**Finding the biaxial strain in the (001) plane that gives BaTiO3 (Amm2) the wanted maximum zone-centre phonon frequency without LO shift**

For BaTiO3 (Amm2), I'm looking for the biaxial strain in the (001) plane that gives a maximum zone-centre phonon frequency without LO shift of 543.2 cm⁻¹ ± 2.0 cm⁻¹, using PBEsol in VASP 6.6.1. Calculations were possible at -2.4, -1.6, -0.8 and 0 %, and at no other settings.

First run at 0 %: 520.0 cm⁻¹. First run: an extreme setting, and the value is too low. There is nothing further out in that direction, so the search moves the other way. -1.6 % gives 536.5 cm⁻¹.

The last two runs, joined by a straight line, hit the target at roughly -2.25 %. -2.4 % is the nearest setting I can use, and it gives 547.3 cm⁻¹. Neither -2.4 % nor -1.6 % gets within the tolerance, although the target of 543.2 cm⁻¹ lies between their results and the two settings are neighbours. Closest result: 547.3 cm⁻¹, from -2.4 %. By linear interpolation the target corresponds to about -2.10 %.